Which biaxial strain in the (001) plane gives TaAs (I4_1md) a volume per atom of 16.95 Å³, within 0.02 Å³, is determined here by calculations with PBEsol in GPAW. Runs could be performed at -1, 0, +0.5 and +1 % and at no other settings.

To begin with, a run at +0.5 % gives 17.17 Å³. The value so far was too high. Since stretching a crystal usually gives it more volume, the next run moved to -1 %, which gave 16.94 Å³. Since this is within the tolerance of the target value, the search was complete after two runs.